We look for the biaxial strain in the (11-20) plane that gives Ru (hcp) a mean nearest-neighbour distance of 2.5902 Å, within 0.0040 Å, using r2SCAN calculations in VASP 6.6.1. The available runs cover -3.6, -2.4, -1.2 and 0 % and nothing in between.

At −1.2 %, the first calculation yields 2.6164 Å. So far the result is too high, and stretching a crystal usually moves its atoms apart. That points the search toward −3.6 %, where the value becomes 2.5653 Å. A linear estimate from the last two results points to about −2.4 %. We run the nearest available setting, −2.4 %, and get 2.5897 Å. This lies close enough to the target to end the search.